We look for the biaxial strain in the (0001) plane that gives HgTe (P3_221) a band gap of 0.682 eV, within 0.010 eV. Each run is a PBE calculation in the unnamed code. Runs were possible at a fixed set of settings only. These were -2, -1, 0, +1 and +2 %.

At 0 %, the calculation gives 0.720 eV. That is too high. One run does not show which way to go, so we try +1 %. It gives 0.800 eV. Wrong direction. We switch to -1 % and get 0.647 eV. No setting hits the target. -1 % and 0 % sit next to each other, and their results bracket 0.682 eV. Both miss by more than the tolerance allows. -1 % comes closest, at 0.647 eV. Drawing a straight line between them puts the target near -0.5 %.

Here are all the runs from this search, in the order they were carried out.

| strain (%) | band gap (eV) |
|---|---|
| 0 | 0.720 |
| 1 | 0.800 |
| -1 | 0.647 |